One of 8 crystals of four elements is to be identified whose formation energy comes to -0.391 eV/atom, within 0.070 eV/atom. The candidates are calculated in turn with PBE in VASP.

The following table lists the candidates together with their mean nearest-neighbour distance, taken from earlier calculations.

| candidate | structure | mean nearest-neighbour distance (Å) |
|---|---|---|
| Ti2FeRuO6 | R3 | 1.9571 |
| Y2AlGa2N5 | I4mm | 2.0259 |
| HfTi2WO8 | P-4m2 | 1.9836 |
| GaCoCuAs | Pmn2_1 | 2.3608 |
| Cu2ZnSnSe4 | Ama2 | 2.4545 |
| ZrHf3Ta2N6 | C2 | 2.2277 |
| ZnCdSn3Se5 | Cm | 2.7446 |
| HfW3S4O4 | Cmmm | 2.1686 |

Earlier results for crystals of four elements show that those with a larger mean nearest-neighbour distance mostly have a higher formation energy. This guides the choice of the next candidate.

The search begins with Y2AlGa2N5. Its formation energy is -0.775 eV/atom. Too low a result calls for a larger mean nearest-neighbour distance. The candidate HfW3S4O4, at 2.1686 Å, gives -1.279 eV/atom. The rule of thumb fails for HfW3S4O4, whose result moved away from the target. Factors other than the mean nearest-neighbour distance evidently contribute, and further candidates are examined. Since the value is too low, the search moves to a larger mean nearest-neighbour distance and takes Cu2ZnSnSe4 (2.4545 Å), which yields -0.339 eV/atom. This is the crystal that was looked for, and the search stops here.